Consider Li3ClO (Pm-3m). Calculations with PBE in SIESTA 5.4.2 are used to find the biaxial strain in the (111) plane at which its mean nearest-neighbour distance equals 2.1242 Å, to within 0.0010 Å. Runs are available only at 0, +0.75, +1.5 and +2.25 %, and no intermediate settings may be used.

Our first run is made at 0 %, and it gives 2.1175 Å. At this stage the value is too low. It is known that stretching a crystal usually moves its atoms apart, and so the setting +0.75 % should bring the value closer to the target. The run gives 2.1243 Å.

This is within the tolerance of the target, so the search ends here. Interpolation between the calculated points puts the setting for exactly 2.1242 Å at roughly +0.739 %.